Search among crystals of three elements for a target minimum direct gap

We searched 10 crystals of three elements for one with a minimum direct gap of 3.40 eV (within 0.20 eV). Candidates were calculated one after another with B3LYP in VASP. All calculations started from structures that had been relaxed with r2SCAN. Each candidate's mean atomic mass was available before the search:

```
candidate	structure	mean atomic mass (u)
MgCdTe2	P3m1	98.0
Ge3SnSe4	C2/m	81.6
Zn3CdO4	P-4m2	46.6
Sr3SeS2	P-3m1	67.7
Sc2Ge2O7	C2/m	31.6
NaCoO2	R-3m	28.5
Zn3CdSe4	P-4m2	78.1
Ge8Se5S3	C2/m	67.0
Zn3CdS4	P-4m2	54.6
Mg4Te3Se	P-4m2	69.9
```

Among crystals of three elements, a higher mean atomic mass had mostly gone with a smaller minimum direct gap in earlier results, and we chose candidates accordingly.

A first calculation for Sr3SeS2 gave 4.20 eV. This was too high, so a crystal with a higher mean atomic mass came next: Zn3CdSe4, whose mean atomic mass is 78.1 u. It gave 2.28 eV. From a linear estimate through the last two results, the target lay near a mean atomic mass of 72.0 u. Of the candidates left, Mg4Te3Se came closest with 69.9 u. It gave 3.53 eV. The result was within the tolerance, and the search ended with this crystal.